### Which strain along [0001] under uniaxial stress gives V3Ga3N8 (P-6) the wanted volume per atom

At which strain along [0001] under uniaxial stress does the volume per atom of V3Ga3N8 (P-6) reach 12.915 Å³, within 0.010 Å³? PBEsol calculations in Quantum ESPRESSO 7.5 answer this. No setting other than -1.5, 0, +1.5 and +3 % can be run.

At 0 %, the first run yields 12.841 Å³. It is known that stretching a crystal usually gives it more volume. The value so far is too low, so the search continues with +3 %, which yields 12.978 Å³. Drawing a straight line through the last two points puts the target near +1.6 %. At +1.5 %, the nearest available setting, the value is 12.912 Å³. The value falls within the tolerance, and no further runs are needed.